Calculations with VASP 6.6.1 at the PBEsol level were used to find the biaxial strain in the (0001) plane for which the electronic permittivity of BaTiO3 (R3m) lies within 0.040 of 6.141. I could run the calculations only at the following settings: -3, -1.5, 0, +1.5 and +3 %.

I began at 0 %, which gave 5.972. The result lay below the target, and with only one run the direction was unclear. A run at +3 % gave 5.603. From a straight line through the previous two runs, I estimated about -1.4 %. The nearest setting available was -1.5 %, where the value came out as 6.161. Since this value lies within the tolerance, no further runs were needed, and the search took three runs in total.